Dependence of the minimum direct gap of ZrHfGe2O8 (I-4) on the pressure

For ZrHfGe2O8 (I-4), the pressure is varied until the calculated minimum direct gap equals 4.026 eV within 0.010 eV. All runs use PBE in CP2K. Calculations are available only at the settings 0, 2.5, 5 and 10 GPa.

The first run, at 0 GPa, gives 3.962 eV. The result of the first run, made at an end of the range, is too low. Only settings on one side are left, and 5 GPa comes next, giving 4.083 eV.

From the last two runs, a linear estimate puts the target at roughly 2.6 GPa. At 2.5 GPa, the nearest setting available, the result is 4.023 eV. This meets the target of 4.026 eV within the tolerance, and the search concludes after three runs.